For AlCuSe2 (Amm2), the density is to be brought to 4.93 g/cm³, within 0.01 g/cm³, by varying the biaxial strain in the (001) plane. Calculations with rev-vdW-DF2 in VASP 6.6.1 supply the values. Only the settings -1, 0, +1 and +2 % can be computed.

At 0 %, the starting point, the result is 5.06 g/cm³. So far the result is too high. It is known that stretching a crystal usually lowers its density. The search therefore moves to +2 %, which gives 4.92 g/cm³.

This is within the tolerance, and the search ends. Exactly 4.93 g/cm³ would correspond, by interpolation, to about +1.86 %.